This part of the work searches over biaxial strain in the (001) plane for AlGa2As3 (Imm2) until its maximum zone-centre phonon frequency without LO shift matches 355.64 cm⁻¹ to within 1.00 cm⁻¹, using PET-OMAD-S+D3(BJ) calculations in UPET. The available settings are -2, -1, 0, +1 and +2 %, and nothing in between can be run.

Starting from 0 %, we get 361.69 cm⁻¹. Since the value is too high and one run can't show the direction, we checked −1 % as well, which gives 367.17 cm⁻¹. From the last two points, a straight line hits the target at roughly +1.1 %. The closest setting on offer is +1 %, with a result of 355.74 cm⁻¹. We are now within the tolerance of the target, so no further runs are needed. In total the search took three runs.